Among 12 crystals that contain nickel, one with a shear modulus of 35.67 GPa, within 1.00 GPa, is sought. Candidates are calculated one at a time with PET-OMat-S in UPET.

For each candidate, the volume per atom from earlier calculations is as follows.

```
candidate      structure  volume per atom (Å³)
Ni4SiGeO8          F-43m                 9.911
Ni3Cu2AgGe2         Pmm2                12.901
NiIr2Si6           P-3m1                14.902
In2Ni3Ag3             Pm                15.840
Co4NiCu5              Cm                11.348
Co2NiMo2Si4         P3m1                13.869
Ni3PdPt2SiGe2         Pm                13.732
La2Zn2CoNi7        P-6m2                14.844
Al2Ni7Ge2          P-6m2                12.339
CoNiPtSi6           Imm2                14.034
NiCu3Sb3As5           Pm                19.665
CoNiRuGe6           Imm2                16.045
```

The choice is guided by earlier results for crystals that contain nickel: where the volume per atom is larger, the shear modulus is mostly lower.

Al2Ni7Ge2 comes first and gives 56.12 GPa. This is too high, so a crystal with a larger volume per atom comes next: NiIr2Si6, with 14.902 Å³. It gives 35.35 GPa. The result is within the tolerance, and this crystal is the one sought.